### Finding the shear strain between [010] and [001] at which Fe3Ni7PdPt (Pmmm) attains a chosen mean nearest-neighbour distance

Using r2SCAN in VASP 6.6.1, I searched for the shear strain between [010] and [001] at which the calculated mean nearest-neighbour distance of Fe3Ni7PdPt (Pmmm) equals 2.492 Å to within 0.003 Å. Calculations can be carried out only at the following settings: 0, +1.8, +3.6 and +5.4 %.

I started the search at +3.6 %, which gave 2.462 Å. The result is too low, but one point cannot show the direction of change, so I added a run at +1.8 %. This gave 2.480 Å.

A linear estimate from the last two runs places the target near +0.6 %. I therefore ran at 0 %, the closest setting available, and obtained 2.494 Å. This is close enough to 2.492 Å to fall within the tolerance, so no further runs were needed.